Sr2CaWO6 (Fm-3m): setting the mean nearest-neighbour distance by pressure

The task: find the pressure at which the mean nearest-neighbour distance of Sr2CaWO6 (Fm-3m) comes to 2.1400 Å, within 0.0010 Å. The runs use vdW-DF-cx in SIESTA. Only a limited set of settings is available. It consists of 0, 2, 4, 6 and 8 GPa.

At 0 GPa, the first run gives 2.1479 Å. Our value is too high. Because pressure usually brings the atoms closer together, the search moves toward 2 GPa. That run gives 2.1399 Å. The result matches 2.1400 Å within the tolerance. We stop here. Exactly 2.1400 Å lies at about 1.97 GPa, interpolated between runs.